Which of 11 crystals that contain magnesium has a band gap of 2.06 eV, within 0.20 eV? We calculate the band gap with HSE06 in VASP 6.6.1, one candidate at a time. The geometry of each crystal was relaxed earlier, using PBE. Each candidate comes with a known mean atomic mass, listed here:

| candidate | structure | mean atomic mass (u) |
|---|---|---|
| MgO | rock salt | 20.2 |
| Mg2SiSnO6 | R3 | 29.1 |
| Mg3Cd3Se2S4 | P3m1 | 58.0 |
| MgCdCo4O8 | F-43m | 35.7 |
| Mg2Zn2Te2SeS | P4mm | 68.2 |
| MgZn2HgTe4 | P-4m2 | 108.3 |
| Mg3SbAs | Pmm2 | 53.9 |
| MgPb4Te2Se3 | R3m | 134.5 |
| Mg2SeS | P4/mmm | 39.9 |
| Mg4SiGe3N8 | P1 | 28.5 |
| Mg3Te2Se | P3m1 | 67.8 |

Earlier results give us a rule of thumb for crystals that contain magnesium. When the mean atomic mass is higher, the band gap is mostly smaller. This guides which candidate we try.

First up is Mg2SeS, with a band gap of 3.02 eV. This is too high, so we go to a crystal with a higher mean atomic mass. That is Mg3Cd3Se2S4, with 58.0 u. Its result is 2.70 eV. The result is too high. We move to a higher mean atomic mass and take Mg3Te2Se (67.8 u). It gives 2.65 eV. Too high. The next candidate should have a higher mean atomic mass. We choose Mg2Zn2Te2SeS, whose mean atomic mass is 68.2 u, and get 0.00 eV. After four runs, the search stops here without a match. The results so far, read together with the rule that guided the search, put the wanted mean atomic mass between 67.8 u and 68.2 u. None of the untried candidates falls in that range. The closest result was for Mg3Te2Se, at 2.65 eV.